The aim is to find, among 14 crystals that contain cadmium, one with a maximum zone-centre phonon frequency without LO shift of 156 cm⁻¹ to within 10 cm⁻¹. Each candidate is calculated in turn with PET-MAD-S 1.6 in UPET.

The known mean atomic mass of all candidates is listed in the following table.

```
candidate   structure  mean atomic mass (u)
Ca4Li2CdAg       R-3m                 49.31
LaCd2Ru2B      P4/mmm                 96.11
CdSn5Se6         C2/m                 98.32
Cd4HgTe5         P3m1                128.82
Cd3Hg5S8         P3m1                 99.79
CdHgTeS          P3m1                118.16
CdIrSi3          I4mm                 77.78
Zn3CdF8         Pm-3m                 38.38
Li2CdSn       Heusler                 61.25
CdAuSn2         P-3m1                136.70
K2ZnCdBi2       P-6m2                112.32
Na2CdGe         F-43m                 57.75
CdRuP2            R3m                 68.86
Zn2Cd2SeS3       P3m1                 66.34
```

Candidates are chosen using a trend seen in earlier results for crystals that contain cadmium. Those with a higher mean atomic mass mostly show a lower maximum zone-centre phonon frequency without LO shift. We begin with CdHgTeS, which gives 236 cm⁻¹. To bring the value down, the next candidate has a higher mean atomic mass. This is CdAuSn2 at 136.70 u, giving 141 cm⁻¹. Linear estimate from the last two results: a mean atomic mass of about 133.77 u. The nearest remaining candidate, Cd4HgTe5 at 128.82 u, gives 159 cm⁻¹. The result is close enough to 156 cm⁻¹, and this crystal completes the search.